Among 16 crystals with the rock-salt structure, we want one whose band gap is 2.70 eV, within 0.30 eV. The band gap is calculated for each candidate in turn, with HSE06 in VASP 6.6.1.

The mean atomic mass of each candidate is already known and is listed below.

| candidate | mean atomic mass (u) |
|---|---|
| LiBr | 43 |
| BeTe | 68 |
| PbTe | 167 |
| CsBr | 106 |
| TiC | 30 |
| KF | 29 |
| CsI | 130 |
| CsH | 67 |
| CsCl | 84 |
| MgSe | 52 |
| NaF | 21 |
| SnTe | 123 |
| MgO | 20 |
| RbBr | 83 |
| SrTe | 108 |
| PtSe | 137 |

Earlier work on crystals with the rock-salt structure gives a useful rule of thumb: higher mean atomic mass, mostly smaller band gap. That is what steers the next pick.

First up is BeTe, with a band gap of 0.00 eV. Below target, so on to KF, where the mean atomic mass is lower (29 u). It gives 8.05 eV. Linear estimate from the last two results: a mean atomic mass of about 55 u. Among the candidates left, MgSe is closest (52 u) and gives 2.67 eV. The search is done, since this crystal is the match. Total: three runs.